The question addressed is which of 9 crystals that contain magnesium has an effective electron mass of 0.18 mₑ, within 0.02 mₑ. The effective electron mass is calculated one candidate at a time with PBE in SIESTA. Below, the candidates are listed together with their minimum direct gap, known from earlier calculations.

| candidate | structure | minimum direct gap (eV) |
|---|---|---|
| MgZnAl4O8 | F-43m | 4.38 |
| MgO | rock salt | 4.22 |
| BaMgSeO | Pm | 1.95 |
| CaMgFeH6 | F-43m | 1.56 |
| MgCd3SeS3 | Pm | 1.35 |
| MgZnSe2 | R-3m | 0.81 |
| MgHfAl2O6 | R32 | 3.76 |
| MgZn2CdTe4 | Pm | 1.28 |
| Mg6As3P | R-3m | 0.52 |

The selection is guided by a trend seen in earlier results for crystals that contain magnesium: where the minimum direct gap is larger, the effective electron mass is mostly larger as well.

A first calculation was made for MgZn2CdTe4, giving 0.10 mₑ. The value is too low. The search moves to a larger minimum direct gap. For CaMgFeH6, with 1.56 eV, the result is 0.91 mₑ. According to a straight line through the last two results, a minimum direct gap of about 1.31 eV is needed. The nearest remaining candidate, MgCd3SeS3 (1.35 eV), gave 0.15 mₑ. The search has been concluded without a match. On the basis of the results obtained so far and the rule used to guide the search, the wanted crystal is expected to have a minimum direct gap between 1.35 eV and 1.56 eV, but none of the untried candidates falls in that range. The closest result, 0.15 mₑ, was obtained for MgCd3SeS3.